Calculations with r2SCAN in VASP are used to identify which of 10 crystals of three elements has a mean nearest-neighbour distance of 2.131 Å, within 0.030 Å. The candidates are treated one at a time. The table below lists the candidates together with their mean atomic masses, which are already known.

| candidate | structure | mean atomic mass (u) |
|---|---|---|
| Ta3WN4 | Imm2 | 97.8 |
| K2SnCl6 | P4/mnc | 45.5 |
| PtRhMo6 | P4/mmm | 109.2 |
| Al3Sb2As | I-4m2 | 66.6 |
| KTaO3 | Cmmm | 53.6 |
| Mg5CdO6 | Cm | 27.5 |
| SrCaCd2 | Heusler | 88.1 |
| SnSiO4 | P4_122 | 35.1 |
| MgCuSb | P6_3/mmc | 69.9 |
| ZrHf3Si4 | Pm | 92.4 |

The choice is guided by earlier results for crystals of three elements, in which those with a higher mean atomic mass mostly also have a larger mean nearest-neighbour distance.

The first candidate is SrCaCd2, whose mean nearest-neighbour distance comes out as 3.405 Å.

As the value exceeds the target, the next candidate is chosen with a lower mean atomic mass. This is Mg5CdO6 (27.5 u), which yields 1.980 Å.

A straight line through the last two results puts the target at a mean atomic mass of about 33.9 u. SnSiO4 comes nearest among those left, at 35.1 u. It gives 1.704 Å.

For SnSiO4, the result deviates further from the target, which the rule of thumb does not predict. Factors other than the mean atomic mass evidently contribute, and the search continues. Since the value is too low, a candidate with a higher mean atomic mass follows, namely KTaO3 with 53.6 u. The calculation gives 2.137 Å.

The result matches the target of 2.131 Å, so this is the crystal that was looked for.